Finding a crystal with a given electron affinity among films with (010) faces

The aim was to find, among 13 films with (010) faces, a crystal with an electron affinity of 4.85 eV within 0.10 eV. Calculations used LDA in GPAW, one candidate after another. We took the structures from earlier relaxations with r2SCAN.

The table below lists the band gap of each candidate from earlier calculations.

| candidate | crystal structure | film | band gap (eV) |
|---|---|---|---|
| CdSb(010) | Pbca | 8.3 Å | 0.6 |
| MgZn2CdS4(010) | Cm | 3.9 Å | 3.0 |
| SrSO3(010) | P2_1/m | 5.3 Å | 4.1 |
| TlBS3(010) | P2_1/c | 5.9 Å | 2.0 |
| Al2GaAsP2(010) | Imm2 | 5.9 Å | 0.4 |
| Bi2O3(010) | P2_1/c | 8.1 Å | 2.4 |
| AlGa4As5(010) | Cm | 6.0 Å | 0.3 |
| PbF2(010) | Pnma | 3.9 Å | 4.7 |
| AlGaInP3(010) | Cm | 3.9 Å | 2.0 |
| Al2SiGeO7(010) | Cm | 7.8 Å | 2.8 |
| Pb4Te2SeS(010) | C2/m | 4.4 Å | 1.4 |
| AlGa2InP4(010) | Cm | 9.8 Å | 1.5 |
| SiGe(010) | Cm | 3.9 Å, H-capped | 2.1 |

For films with (010) faces, earlier results show that the electron affinity is mostly smaller where the band gap is larger. The search made use of this.

For MgZn2CdS4(010), the first candidate, the electron affinity is 3.60 eV. The result falls short of the target. Pb4Te2SeS(010), with its smaller band gap of 1.4 eV, gives 3.49 eV. With Pb4Te2SeS(010), the value moved away from the target. The band gap is therefore not all that matters, and we continued the search. To raise the result, we chose AlGa4As5(010), whose band gap is smaller (0.3 eV). This gives 4.95 eV. This is the crystal that was sought.